The question is which pressure brings the density of Fe2Co3Au3 (Pmmm) to 13.699 g/cm³ within 0.070 g/cm³. It is answered by runs with PET-OMat-S in UPET. Runs are possible only at 0, 4, 8 and 16 GPa.

At 0 GPa, the first calculation gives 13.151 g/cm³. So far the value is too low. It is known that pressure raises the density. This points to 4 GPa as the next setting. The result is 13.471 g/cm³.

A linear estimate from the last two runs puts the target at about 6.8 GPa. The closest setting on offer is 8 GPa. It gives 13.830 g/cm³. The search ends without a match. Between the neighbouring settings 4 GPa and 8 GPa, the results bracket 13.699 g/cm³. Neither is close enough. The best is 8 GPa, with 13.830 g/cm³. A straight line puts the target at about 6.5 GPa.